The question is which of 9 crystals that contain oxygen has a band gap of 1.0 eV, within 0.1 eV. The band gap is calculated one candidate at a time with TPSS in VASP. All calculations start from structures that r2SCAN had already relaxed.

The table below lists the mean atomic mass of each candidate, which is already known.

```
candidate            mean atomic mass (u)
TiSn2O6 (C2)                           42
LuFe2BiO6 (P4/mmm)                     59
HfNbO4 (P-42_1m)                       56
Sr2Ti3PbO9 (P4/mmm)                    45
Mg4SiGeO8 (P3m1)                       23
SrCaZr2O6 (P4/mmm)                     41
AlFeBi2O6 (R3)                         60
ZrSnPb2O6 (P4/mmm)                     72
Li2ZrSO6 (R3)                          23
```

Earlier results for crystals that contain oxygen show that those with a higher mean atomic mass mostly have a smaller band gap. This trend guides the choice of candidates.

We start with Li2ZrSO6. The calculation gives 3.1 eV.

The target is lower than this result. A candidate with a higher mean atomic mass is therefore chosen. Sr2Ti3PbO9, at 45 u, gives 2.0 eV.

From a linear estimate through the last two points, the target lies at a mean atomic mass of about 65 u. AlFeBi2O6, at 60 u, comes closest and returns 1.0 eV.

This is the crystal that was looked for. No further candidates need to be checked.